**ZnTe (zinc blende): finding the right biaxial strain in the (001) plane for a target density**

Take ZnTe (zinc blende). Which biaxial strain in the (001) plane gives it a density of 5.661 g/cm³, to within 0.008 g/cm³? We'll find out by running r2SCAN in GPAW 26.7.0. The choices are 0, +1.2, +2.4 and +3.6 %. Those are the only settings we can run.

We start at +3.6 %. That gives 5.487 g/cm³.

The last value was too low. We know stretching a crystal usually lowers its density. That tells us the side to search. +1.2 % is next, and it gives 5.595 g/cm³.

Put a straight line through those two points. The target sits at roughly -0.3 %. We run 0 %, the nearest setting, and get 5.657 g/cm³.

That is within the tolerance. We stop here.